The aim of this series of runs is to find the biaxial strain in the (001) plane at which the strain normal to the plane of Cu2HgSnSe4 (I-4) reaches 2.89 %, within 0.30 %. Each run is a SevenNet-l3i5 calculation in SevenNet 0.13.0. Because runs are possible only at -2, -1, +1 and +2 %, any setting outside this list lies beyond what the data set can address.

A first calculation at +1 % returns −1.43 %. The value so far was too low, and since a crystal that is stretched in a plane usually gets thinner across it, the search moved to −2 %, which gave 2.78 %. This meets the target of 2.89 % within the tolerance, and the search stopped after two runs in total.